The minimum direct gap of ZrTiO4 (P2/c) should reach 2.490 eV, within 0.020 eV. The thickness of a film with (001) faces needed for this is found by PBEsol calculations in the unnamed plane-wave code. The available settings are limited to 5.1, 7.6, 10.2 and 12.7 Å.

We start at 10.2 Å and obtain 2.325 eV.

This lies below the target. To find the direction, a second run is made at 7.6 Å, which gives 2.478 eV.

This is within tolerance of the target, 2.490 eV, and the search ends after two runs.